For Zr2TiO6 (Immm), I determine with PBE calculations in GPAW the pressure at which the lattice parameter c comes to 10.521 Å within 0.008 Å. Only the settings 0, 1.5, 3 and 6 GPa could be computed, so the answer has to be chosen from among them.

At 1.5 GPa, the first calculation yields 10.568 Å. At this point my result was too high. It is known that pressure usually shortens the lattice parameters, so the next setting I chose was 6 GPa, and it yielded 10.506 Å. With the target bracketed by 1.5 GPa and 6 GPa, I try 3 GPa, which lies between the two, and find 10.546 Å. Neither 3 GPa nor 6 GPa reaches 10.521 Å within the tolerance, although these neighbouring settings enclose it. I therefore report 6 GPa, whose result of 10.506 Å is the closest. From a linear interpolation between the two results, the target would be met at about 4.9 GPa.